At which strain along [0001] under uniaxial stress does the uniaxial stress of TaNbCN (P3m1) come to -9.377 GPa, within 2.000 GPa? This is answered with calculations in GPAW, using r2SCAN. Runs can be carried out at -2.4, -1.2, +1.2 and +2.4 % and at no other settings.

At +1.2 %, the first run gives 8.960 GPa.

At this point the value is too high. The relevant fact is that more stretching needs more tensile stress. This points to -2.4 % as the next setting. The run gives -20.305 GPa.

The last two runs define a straight line. That line meets the target at about -1.1 %. The next run is at the nearest available setting, -1.2 %, and gives -10.012 GPa.

The result falls inside the tolerance. The search is complete.